At which biaxial strain in its plane does BiIO (single layer) have an ionisation energy of 6.455 eV, within 0.008 eV? To find out, we run PBEsol calculations in GPAW 26.7.0 at several settings. Calculations are available only at 0, +0.75, +1.5 and +2.25 %, so the answer has to be chosen from among these settings.

A first calculation at 0 % yields 6.287 eV.

We started at one end of the available settings, and the value there is too low. Only the settings on the opposite side can help, so the next run uses +0.75 % and yields 6.346 eV.

Taking the last two runs as points on a straight line puts the target at roughly +2.14 %. Running at +2.25 %, as near to that as the settings allow, gives 6.450 eV.

This meets the target of 6.455 eV within the tolerance, which ends the search.